We seek the biaxial strain in the (100) plane that brings the volume per atom of BaB2S4 (Cc) to 20.4 Å³, within 0.1 Å³, using PBEsol+D3 calculations in SIESTA. Restriction: the setting is limited to -1.2, 0, +1.2 and +2.4 %.

Run 1 (0 %): 20.1 Å³.

It is known that stretching a crystal usually gives it more volume. With the value too low, the search moves to +1.2 %, which gives 20.4 Å³. That meets the target of 20.4 Å³ within the tolerance, so no further run is needed.